Here the search runs over crystals, not settings: 11 germanium-doped crystals that contain carbon, each calculated in turn with PBEsol in GPAW, until one has a change in volume per atom of 3.411 % within 0.200 %.

Here is the distance to the site's neighbours of each candidate, as found in earlier calculations.

\begin{tabular}{lrrr}
\hline
candidate & crystal structure & defect & mean distance to neighbours (Å) \\
\hline
Si4SnC5 & P3m1 & Ge-doped, cell of 40 atoms & 1.9911 \\
Si7C & P-43m & Ge-doped, cell of 32 atoms & 2.1174 \\
SiSnC2 & P3m1 & Ge-doped, cell of 36 atoms & 2.0520 \\
Al4C3 & R-3m & Ge-doped, cell of 28 atoms & 2.1285 \\
TiNbAlC & P-6m2 & Ge-doped, cell of 32 atoms & 2.9337 \\
LiBC & P6\_3/mmc & Ge-doped, cell of 54 atoms & 1.8224 \\
WC & Immm & Ge-doped, −1.5\% biaxial strain in the (110) plane, cell of 32 atoms & 2.4387 \\
Si3SnC4 & P3m1 & Ge-doped, cell of 32 atoms & 1.9968 \\
TiNb3Al2C2 & P3m1 & Ge-doped, cell of 32 atoms & 2.9449 \\
TiTa3Al2C2 & P3m1 & Ge-doped, cell of 32 atoms & 2.3703 \\
Ti3AlC & Pm-3m & Ge-doped, cell of 40 atoms & 2.9006 \\
\hline
\end{tabular}

For germanium-doped crystals that contain carbon, earlier results suggest that the change in volume per atom is mostly smaller when the distance to the site's neighbours is larger. We let this guide the search. The first candidate is Ge-doped Si7C, with a change in volume per atom of 0.536 %. The result is below the target, so we move to a smaller distance to the site's neighbours. The crystal Ge-doped LiBC, at 1.8224 Å, gives 3.572 %. This crystal meets the target within the tolerance, and the search ends after two runs.